### Finding the pressure that gives Ni3Pd (Fm-3m) the wanted mean nearest-neighbour distance

For Ni3Pd (Fm-3m), I'm looking for the pressure that gives a mean nearest-neighbour distance of 2.4541 Å ± 0.0020 Å, using MEAM in LAMMPS. For this check, the available settings are 0, 3, 6 and 12 GPa, so the answer has to come from one of those.

Run 1 at 0 GPa comes out at 2.5024 Å. The value so far is too high. Since pressure usually brings the atoms closer together, the next run goes to 6 GPa, which gives 2.4766 Å. Drawing a straight line through the last two results puts the target near 11.2 GPa. I ran the nearest setting, 12 GPa, and got 2.4545 Å. Good enough. The search ends here, after three runs in total.